## Biaxial strain in the (0001) plane and the minimum direct gap of AlGaIn2O6 (R3): locating a target value

Find the biaxial strain in the (0001) plane for which the minimum direct gap of AlGaIn2O6 (R3) equals 4.48 eV, within 0.02 eV. The calculations use PBE0@PBE and run in GPAW 26.7.0. The structures used here come from an earlier relaxation with PBE. Only the following settings can be computed: -1.6, -0.8, 0, +0.8 and +1.6 %.

The first run is at 0 %. It gives 4.35 eV. The value is below the target. We do not yet know the direction. A second run at +0.8 % gives 4.27 eV. A straight line through the last two runs reaches the target at about -1.30 %. The nearest setting available is -1.6 %. It gives 4.47 eV. This meets the target of 4.48 eV within the tolerance. The search took three runs.